### Adjusting biaxial strain in its plane to reach a chosen mean nearest-neighbour distance in HfTiSe2S2 (single layer)

Question: at which biaxial strain in its plane does the mean nearest-neighbour distance of HfTiSe2S2 (single layer) reach 2.533 Å, within 0.002 Å? Calculations with PBE in VASP are used to find out. We can set up runs at 0, +1.5, +3 and +6 % and at no other setting.

Beginning with +1.5 %, the value comes out at 2.520 Å. So far the value is too low. Known from physics: stretching a crystal usually moves its atoms apart. Next run uses +6 % and gives 2.558 Å.

A straight line through the last two runs reaches the target at about +3.0 %. The nearest available setting is +3 %, which gives 2.532 Å. That is within the tolerance of the target, so the search stops here.